**Exercise: screening crystals of four elements for a target net spin moment per atom**

The task is to find, among 12 crystals of four elements, a crystal with a net spin moment per atom of 0.497 μB, within 0.030 μB. The net spin moment per atom is computed for one candidate after another, using revPBE in SIESTA 5.4.2. For each candidate, the mean nearest-neighbour distance is known from earlier work. We list them here.

| candidate | mean nearest-neighbour distance (Å) |
|---|---|
| Ba2ZrRuO6 (Fm-3m) | 2.226 |
| Ba2VSbO6 (Pm) | 2.044 |
| LiCrAsI (P3m1) | 2.727 |
| BaSrRu2O6 (Imm2) | 2.145 |
| LiCrAsBr (P3m1) | 2.665 |
| AlRuBi2O6 (P4/mmm) | 2.091 |
| Ba2CaOsO6 (Fm-3m) | 2.198 |
| CoNiPBr (P3m1) | 2.273 |
| Sr2MnCoO5 (P4/mmm) | 2.077 |
| Ba2NbRuO6 (Fm-3m) | 2.204 |
| Sr2NbRuO6 (I4/m) | 2.145 |
| Sr2ZrRuO6 (I4/m) | 2.156 |

We can use a trend found in earlier results for crystals of four elements. In these crystals, the net spin moment per atom is mostly larger where the mean nearest-neighbour distance is larger. That guides our choice. We start with LiCrAsI. The calculation gives 0.750 μB. Too high. Next comes LiCrAsBr, with a smaller mean nearest-neighbour distance of 2.665 Å. It yields 0.750 μB. This is too high. So we choose a crystal with a smaller mean nearest-neighbour distance: CoNiPBr, with 2.273 Å. It gives 0.505 μB. The tolerance is met. We have found the crystal after three runs.